For WMo3Se2S6 (P-6m2), the minimum direct gap depends on the strain along [11-20] under uniaxial stress. We look for the setting that gives 0.71 eV, within 0.01 eV, using PBE+D3(BJ) in GPAW. The available settings are limited to 0, +0.75, +1.5 and +2.25 %. Other settings cannot be computed.

The search begins at 0 %, and this run gives 0.83 eV.

The first setting tried was the outermost one available. The value it produced was too high. Only one direction is left open. The next run uses +0.75 % and returns 0.79 eV.

From the last two points, a straight line predicts the target at roughly +2.25 %. At +2.25 %, the nearest available setting, we get 0.71 eV.

That is close enough to 0.71 eV, and we can stop here.